**Elastic constant C44 across crystals that contain magnesium**

Target: an elastic constant C44 of 88.1 GPa, within 1.0 GPa. The candidates are 9 crystals that contain magnesium. We run PBEsol calculations in VASP 6.6.1, one crystal after another.

We already have mean nearest-neighbour distances for all candidates from earlier calculations. They are listed below.

| candidate | mean nearest-neighbour distance (Å) |
|---|---|
| BaMg2 (P6_3/mmc) | 3.38 |
| Mg2Ni3N (R-3m) | 2.31 |
| Mg2CdTe2Se (P3m1) | 2.69 |
| Mg3ZnO4 (R-3m) | 2.11 |
| Rb2MgZnF6 (P4/mmm) | 2.20 |
| Mg4Sc (I4/m) | 3.08 |
| KMg4As2P (P4/mmm) | 2.76 |
| MgSnSe3 (R-3) | 2.66 |
| MgCdHgTe3 (P3m1) | 2.80 |

The choice is guided by earlier results for crystals that contain magnesium. They show that a larger mean nearest-neighbour distance mostly comes with a lower elastic constant C44.

Candidate 1 is BaMg2. It gives 13.2 GPa.

The value falls short. Rb2MgZnF6 has a smaller mean nearest-neighbour distance, namely 2.20 Å. We calculate it and get 43.6 GPa.

The result is below the target. The next candidate should have a smaller mean nearest-neighbour distance. We take Mg3ZnO4, whose mean nearest-neighbour distance is 2.11 Å, and get 88.4 GPa.

This crystal matches the target within the tolerance. The search is done.